**Sifting through crystals of space group I-4m2 for a given maximum zone-centre phonon frequency without LO shift**

Which of 10 crystals of space group I-4m2 has a maximum zone-centre phonon frequency without LO shift of 304.50 cm⁻¹, within 20.00 cm⁻¹? Calculations with PBE in Quantum ESPRESSO 7.5, one candidate at a time, can find out.

Each candidate's bulk modulus has been calculated before, and the values are listed below.

\begin{tabular}{lr}
\hline
candidate & bulk modulus (GPa) \\
\hline
GaIn2Sb3 & 39.23 \\
Al2GaSbAs2 & 57.91 \\
Sc2AlN3 & 153.21 \\
KAlF4 & 17.67 \\
AlIn2As2P & 58.64 \\
ScTaO4 & 167.62 \\
TiWO4 & 177.34 \\
Si4SnC5 & 191.49 \\
AlGa2As2P & 67.95 \\
LuTaO4 & 166.53 \\
\hline
\end{tabular}

Previous results offer a hint for crystals of space group I-4m2: where the bulk modulus is higher, the maximum zone-centre phonon frequency without LO shift is mostly higher too.

The first candidate is TiWO4, and its maximum zone-centre phonon frequency without LO shift comes out as 611.78 cm⁻¹. Above the target, then. Next in line is AlGa2As2P, chosen for its lower bulk modulus of 67.95 GPa, and it gives 377.50 cm⁻¹. Going by a straight line through the last two results, the target should sit at a bulk modulus of about 33.86 GPa. Next comes GaIn2Sb3 (39.23 GPa), giving 190.60 cm⁻¹. A straight line through the last two results puts the target at a bulk modulus of about 56.73 GPa. Of the candidates left, Al2GaSbAs2 comes nearest (57.91 GPa), and it gives 356.28 cm⁻¹. After four runs, the search ends without a match. Judging by the results so far and the rule that steered the search, the crystal being sought should have a bulk modulus between 39.23 GPa and 57.91 GPa, yet none of the untried candidates falls in that range. The nearest result came from Al2GaSbAs2, at 356.28 cm⁻¹.